### Setting the volume per atom of AlAgS2 (I-42d) by varying the biaxial strain in the (100) plane

For AlAgS2 (I-42d), we look for the biaxial strain in the (100) plane that brings the volume per atom to 21.889 Å³, within 0.030 Å³. The runs are done with BEEF-vdW in VASP 6.6.1. Runs can only be done at -2, -1, 0, +1 and +2 %. Nothing in between is available.

At 0 %, the first calculation yields 22.047 Å³. So far the result is too high. It is known that stretching a crystal usually gives it more volume. This points to -1 % as the next setting, and it gives 21.881 Å³. The target of 21.889 Å³ is met within the tolerance, and the search finishes after two runs.